Question: which of 8 crystals of space group F-43m that contain oxygen has an effective electron mass of 0.203 mₑ, within 0.020 mₑ? The effective electron mass is calculated for one candidate at a time, with AM05 in SIESTA 5.4.2.

The table below gives the band gap of the candidates as found in earlier calculations.

| candidate | band gap (eV) |
|---|---|
| KCaZrTaO6 | 2.61 |
| RbIO4 | 1.98 |
| Cu8SeSO2 | 1.19 |
| CsLiCrO4 | 2.94 |
| MgHfTiPbO6 | 1.86 |
| MgZnIn4O8 | 1.51 |
| SiCO4 | 6.15 |
| KCaZrNbO6 | 2.25 |

Choice of candidate uses a trend from earlier results: among crystals of space group F-43m that contain oxygen, those with a larger band gap mostly have a larger effective electron mass. Beginning with KCaZrNbO6 gives 0.464 mₑ. To bring the value down, MgHfTiPbO6 is chosen (band gap 1.86 eV, smaller). Result: 0.463 mₑ. Since the value is too high, a crystal with a smaller band gap is chosen next. This is MgZnIn4O8, with 1.51 eV, and it gives 0.199 mₑ. Close enough to 0.203 mₑ, so this crystal is the answer. Stopped after three runs.